Which of 9 crystals that contain chlorine has a Young's modulus of 26.84 GPa, within 2.00 GPa? The Young's modulus is calculated with PBEsol in VASP 6.6.1, one candidate at a time.

The table lists the volume per atom of every candidate, taken from earlier calculations.

| candidate | structure | volume per atom (Å³) |
|---|---|---|
| Cs2InAgBrCl5 | I4mm | 28.715 |
| Co2NCl | P-4m2 | 12.172 |
| RbKPtCl6 | F-43m | 26.145 |
| Rb4Br3Cl | Im-3m | 32.802 |
| CsRbPtCl6 | F-43m | 28.193 |
| Ca3PCl3 | Pm-3m | 25.436 |
| InCl | Cmcm | 27.556 |
| Rb4ICl3 | Pm-3m | 39.205 |
| Cs3RbCl4 | Pm-3m | 39.799 |

The choice of the next candidate follows a trend from earlier results for crystals that contain chlorine: where the volume per atom is larger, the Young's modulus is mostly lower. The calculation for Cs2InAgBrCl5 comes first and yields 31.80 GPa. The result exceeds the target. Next comes Rb4Br3Cl, whose volume per atom is larger at 32.802 Å³. Result: 25.79 GPa. The search ends with this crystal.